This search looks for the thickness of a film with (100) faces at which the density of states near the Fermi level of PdIrGe (P4/nmm) equals 0.84 states/eV per atom, to within 0.02 states/eV per atom. All runs are done with PBE in CP2K. Runs can only be done at 3.9, 5.8, 7.8 and 9.7 Å.

The first setting is 3.9 Å, and it gives 0.95 states/eV per atom. An end setting was tried first, and the value it gave lies above the target. The remaining candidates are therefore all on one side. 7.8 Å is next and yields 0.73 states/eV per atom.

The target lies between the results at 3.9 Å and 7.8 Å, so the next run is at 5.8 Å, between them. It gives 0.85 states/eV per atom. This is within the tolerance. The search is complete.